Using PBEsol in CP2K, we search for the strain along [0001] under uniaxial stress that brings the mean nearest-neighbour distance of AlN (wurtzite) to 1.8971 Å, accepting any result within 0.0004 Å. We can run the calculation at -2, -1, 0, +1 and +2 %, but not at settings between these values.

The search begins at 0 %, with a result of 1.8993 Å.

Our current value was too high. Physics helps here: stretching a crystal usually moves its atoms apart. That fixes the side of the next setting, −2 %, and the run there gave 1.8955 Å.

Taking a straight line through the last two runs, we expect the target near −1.2 %. The run at −1 %, the nearest setting available, gives 1.8973 Å.

That result falls inside the tolerance, and the search ends after three runs.

All runs mentioned above appear in the table below, in the same order in which they were made.

| strain (%) | mean nearest-neighbour distance (Å) |
|---|---|
| 0 | 1.8993 |
| −2 | 1.8955 |
| −1 | 1.8973 |